A crystal with a chosen basal-plane thermal expansion coefficient at 300 K from among crystals of three elements

We search 10 crystals of three elements for one with a basal-plane thermal expansion coefficient at 300 K of 5.23 ×10⁻⁶/K (to within 1.00 ×10⁻⁶/K), calculating candidates one by one with PBEsol in VASP. Earlier calculations give the bulk modulus of each candidate, listed below.

```
candidate,bulk modulus (GPa)
BaLiSb (P6_3/mmc),33.05
RbLiSe (P4/nmm),23.82
ZrHfO4 (I4_1/a),198.21
Al3Sb2P (P3m1),60.75
RbBrO3 (R3m),20.03
Sr2CaBi2 (P-3m1),30.40
Al2AsP (R-3m),98.01
Al2SbP (P3m1),65.48
NaSnN (P6_3mc),57.82
TaVN2 (P-6m2),351.33
```

Among crystals of three elements, a higher bulk modulus has mostly gone with a smaller basal-plane thermal expansion coefficient at 300 K in earlier results. We use this to pick candidates.

The first result, for ZrHfO4, is 8.96 ×10⁻⁶/K. The result is above the target. Next is TaVN2, with a higher bulk modulus of 351.33 GPa, giving 4.90 ×10⁻⁶/K. This crystal is the one we were looking for, and the search ends here after two runs.